From 10 crystals that contain iodine, a crystal with an elastic constant C12 of 41.8 GPa, within 2.0 GPa, was sought. Each candidate was calculated individually with PET-MAD-S 1.6 in UPET.

For each candidate, the formation energy was already available from earlier calculations and is listed here.

```
candidate,formation energy (eV/atom)
Cs2SnI6 (Fm-3m),-1.2400
Cs5ICl4 (P4/mmm),-2.0913
Zr2Ge2PI (P4mm),-0.7614
NaAg3I4 (P-43m),-0.6877
RbSr2AsI2 (P-6m2),-1.6891
ScAs2S4I (P4/mmm),-0.6049
Zn2AsI (R-3m),-0.2232
V2Se8I (I422),-0.4990
NaCaLaI6 (P312),-1.8649
Cs3RbLi2In2I12 (R3m),-1.4062
```

Earlier results for crystals that contain iodine had shown a tendency for those with a higher formation energy to have a higher elastic constant C12 as well, and the search made use of this. The first candidate was Cs5ICl4, for which the elastic constant C12 came out as 6.5 GPa. Since the value fell short of the target, the next candidate had a higher formation energy. This was NaAg3I4 (-0.6877 eV/atom), which gave 21.4 GPa. The value was below the target. A crystal with a higher formation energy, Zn2AsI at -0.2232 eV/atom, was calculated next and yielded 40.8 GPa. This crystal met the requirement, and the search ended after three runs.